# Screening crystals that contain chromium by mean nearest-neighbour distance

Among 12 crystals that contain chromium, one with a mean nearest-neighbour distance of 2.3323 Å within 0.0300 Å is the goal. We compute the mean nearest-neighbour distance candidate by candidate with PBEsol in the unnamed code. Each candidate's mean atomic mass is known in advance, as the following table shows.

<table>
<tr><th>candidate</th><th>mean atomic mass (u)</th></tr>
<tr><td>Ti3Cr3Al2C4 (P-3m1)</td><td>33.47</td></tr>
<tr><td>CrCoPt2O4 (P-1)</td><td>70.64</td></tr>
<tr><td>ZrCr2 (P6_3/mmc)</td><td>65.07</td></tr>
<tr><td>Cr5W2 (C2/m)</td><td>89.67</td></tr>
<tr><td>CrMoTe2C2 (P2/m)</td><td>71.19</td></tr>
<tr><td>MnCrP2 (Pnnm)</td><td>42.22</td></tr>
<tr><td>CrWMoTeO12 (P4)</td><td>40.71</td></tr>
<tr><td>ZrTa2CrW2 (C2/m)</td><td>145.47</td></tr>
<tr><td>Zr2Cr2ReW (C2/m)</td><td>109.42</td></tr>
<tr><td>Ti4CrMoN6 (C2/m)</td><td>35.29</td></tr>
<tr><td>Nb3CrN4 (C2/m)</td><td>48.34</td></tr>
<tr><td>Cr3Ge (Pm-3n)</td><td>57.15</td></tr>
</table>

The search draws on a trend among crystals that contain chromium: in earlier results, those with a higher mean atomic mass mostly show a larger mean nearest-neighbour distance.

First in line is Ti4CrMoN6, with a calculated mean nearest-neighbour distance of 2.0689 Å. That is too low, so the next candidate has a higher mean atomic mass: ZrCr2, at 65.07 u. It gives 2.6038 Å. The linear estimate from the two latest results points to a mean atomic mass near 49.95 u. The closest remaining candidate is Nb3CrN4, at 48.34 u, which yields 2.0976 Å. From the last two results, a linear estimate places the target at a mean atomic mass of about 56.10 u. We choose Cr3Ge, whose mean atomic mass of 57.15 u is nearest, and obtain 2.3310 Å. This meets the target of 2.3323 Å, so this crystal is the one sought.